The biaxial strain in the (001) plane at which TaRu (P4/mmm) reaches a target volume per atom

The question was at which biaxial strain in the (001) plane the volume per atom of TaRu (P4/mmm) comes to 15.810 Å³, within 0.030 Å³. We answered it with PBE calculations in ABINIT. Calculations are available only at -2, -1, 0, +1 and +2 %.

The first run, at 0 %, gave 15.998 Å³. So far the result is too high. It is known that stretching a crystal usually gives it more volume. The search therefore moves to −2 %. There the value is 15.754 Å³.

Since the results at −2 % and 0 % bracket the target, we next ran at −1 %, which lies between them, and obtained 15.887 Å³. The search ends without a suitable setting. The neighbouring settings −2 % and −1 % bracket the target of 15.810 Å³. Both results lie outside the tolerance. The nearer result is 15.754 Å³, obtained at −2 %. Linear interpolation places the target at about −1.6 %.